The task is to find the biaxial strain in the (100) plane that brings the strain normal to the plane of AlGa7As8 (Cm) to -0.95 %, within 0.10 %. Each run is a PET-OMAD-S calculation in UPET. Only the settings -2, -1, +1 and +2 % are open to us.

First run: at -1 %, the result is 0.50 %. At this point the value is too high. A known fact helps here: a crystal that is stretched in a plane usually gets thinner across it. It points the search toward +1 %. The value for +1 % is -0.47 %. Draw a straight line through the last two results. It meets the target near +2.0 %. We run the nearest setting, +2 %, and get -0.92 %. This falls within the tolerance. No further runs are needed.

For reference, the next table gathers all of these runs in the order in which they were done.

<table>
<tr><th>strain (%)</th><th>normal strain (%)</th></tr>
<tr><td>-1</td><td>0.50</td></tr>
<tr><td>1</td><td>-0.47</td></tr>
<tr><td>2</td><td>-0.92</td></tr>
</table>